Selection among crystals that contain oxygen by minimum direct gap

This search looks for a crystal with a minimum direct gap of 9.6 eV, within 0.1 eV, among 15 crystals that contain oxygen. Each candidate is calculated separately with HSE06@PBE as implemented in GPAW. The crystal structures had been relaxed beforehand with PBEsol. The table below gives the known mean atomic mass of every candidate.

| candidate | mean atomic mass (u) |
|---|---|
| LiSnNO (Pca2_1) | 38.9 |
| KNaTaNbO6 (R3) | 43.2 |
| Y2GaInO6 (R3) | 45.8 |
| W2TeO9 (Cmmm) | 53.3 |
| Cs2TaNbO6 (Pmm2) | 63.6 |
| Ca2ZrSnO6 (Amm2) | 38.6 |
| BaSn2PbO6 (P4/mmm) | 67.8 |
| YIn2BiO6 (P-3m1) | 62.4 |
| Zr2HfPb3O9 (Cmmm) | 75.1 |
| CO2 (C2/c) | 14.7 |
| GeSnO3 (cubic perovskite) | 47.9 |
| Zr2GeO6 (C222) | 39.0 |
| MgZn4Cd3O8 (P3m1) | 46.9 |
| BaGeP2O8 (C2/m) | 33.3 |
| BaSr2Sn3O9 (P4/mmm) | 54.2 |

Earlier results for crystals that contain oxygen show that those with a higher mean atomic mass mostly have a smaller minimum direct gap. This guides the choice of candidates.

Starting with BaSn2PbO6, the calculated minimum direct gap is 3.6 eV.

With the value too low, the next choice is CO2, whose mean atomic mass of 14.7 u is lower. The calculation gives 9.6 eV.

This lies within the tolerance, which identifies this crystal as the one sought.